### Setting the density of Ag3Au5 (I4/mmm) by adjustment of biaxial strain in the (110) plane

For Ag3Au5 (I4/mmm), the biaxial strain in the (110) plane is varied until the calculated density equals 16.211 g/cm³ within 0.010 g/cm³. All runs use EAM in LAMMPS. Calculations are available only at the following settings: -1, 0, +1 and +2 %.

The search begins at −1 %, which gives 16.274 g/cm³. The value so far is too high. Since stretching a crystal usually lowers its density, the next run uses +1 %, which gives 16.132 g/cm³. A straight line through the last two runs reaches the target at about −0.1 %. The nearest available setting is 0 %, which gives 16.204 g/cm³. The result is close enough to the target, and the search stops after three runs.